## Pressure needed to reach a target volume per atom in SnS2 (P6_3mc)

For SnS2 (P6_3mc), the question is which pressure gives a volume per atom of 21.665 Å³, within 0.200 Å³. Calculations with r2SCAN+rVV10, run in VASP 6.6.1, are used to answer it. The data set covers the settings 0, 2, 4, 6 and 8 GPa and no others.

The search starts at 0 GPa, and the value there is 23.088 Å³. Because pressure lowers the volume per atom, a result that is too high tells us which side to search on. The next run uses 4 GPa and gives 21.000 Å³. A linear estimate from the last two results puts the target near 2.7 GPa. We run the closest available setting, 2 GPa, and obtain 21.794 Å³. This is within the tolerance, so the search ends here.

The complete set of runs described here is given in the table that follows, in chronological order.

| pressure (GPa) | volume per atom (Å³) |
|---|---|
| 0 | 23.088 |
| 4 | 21.000 |
| 2 | 21.794 |